Finding the share of Si replaced by Ge that gives SiO2 (P4_12_12) the band gap I want

To find the share of Si replaced by Ge at which SiO2 (P4_12_12) has a band gap of 5.566 eV (within 0.100 eV), I ran a series of r2SCAN calculations with VASP 6.6.1. Keep in mind that the available settings are limited to 0, 25, 50, 75 and 100 %.

At 100 %, the first result is 4.072 eV.
The first run used the setting at the very end of the range, and its result was too low, so the search continued with the settings on the only side left, beginning with 75 %. It gave 4.476 eV.
From a straight line through the last two runs, the target should be met at around 8 %. The closest setting is 0 %, and it gives 6.333 eV.
Following a linear estimate based on the last two runs, the target lies near 31 %. The nearest available choice, 25 %, gives 5.553 eV.
That falls within the tolerance, so no further runs are needed.